**Worked example: searching crystals that contain rubidium for a target formation energy**

We are looking for a formation energy of −2.3419 eV/atom, within 0.0600 eV/atom, among 11 crystals that contain rubidium. The formation energy is calculated for one crystal at a time, with r2SCAN in GPAW 26.7.0. To guide the choice, we use the mean atomic mass, which is known for all candidates:

```
candidate               structure  mean atomic mass (u)
Rb2Pt3S4                     Fmmm                  98.3
Rb2InCuCl6                  Fm-3m                  56.2
RbIn6Au4                    P-6m2                 142.0
Rb2SnAs2                     Ibam                  87.9
CsRbLiInCl6                   R3m                  55.3
RbTlH2                     P4/mmm                  73.0
CsRbPdCl6                   F-43m                  59.7
RbZn2BO3F2                    R32                  34.8
RbPbI3           cubic perovskite                 134.7
Cs3RbLi2In2Cl12               R3m                  57.7
CsRb3Li2In2Cl12               R3m                  52.9
```

To choose the next candidate, we use a trend from earlier results for crystals that contain rubidium: where the mean atomic mass is higher, the formation energy is mostly higher too.

The first candidate is CsRbPdCl6. Its formation energy comes out as −1.4347 eV/atom.

Too high a result points to a lower mean atomic mass, and RbZn2BO3F2, at 34.8 u, is calculated next, yielding −2.3523 eV/atom.

So this crystal is the one we were looking for.